We want the minimum direct gap of SnSe2 (CdI2 type) to equal 1.715 eV, within 0.020 eV. The setting we vary is the strain along [1-100] under uniaxial stress. Each run is an HSE06+D3(BJ) calculation in the unnamed plane-wave code. Before these calculations, the structures were relaxed. The method used for that step was r2SCAN+D3(BJ). Keep in mind that only a few settings are available. They are 0, +0.75, +1.5 and +2.25 %.

First we try 0 %. We obtain 1.861 eV. The first run sat at one end of the range of settings, and its result came out too high. That leaves settings on one side only. The next run, at +1.5 %, gives 1.768 eV. Draw a straight line through the last two runs. It reaches the target at about +2.35 %. The nearest available setting is +2.25 %, which gives 1.681 eV. No setting hits the target this time. The neighbours +1.5 % and +2.25 % give results on either side of 1.715 eV. Neither is within the tolerance. The nearer one is +2.25 %, at 1.681 eV. If we join the two results with a straight line, it reaches the target at about +1.96 %.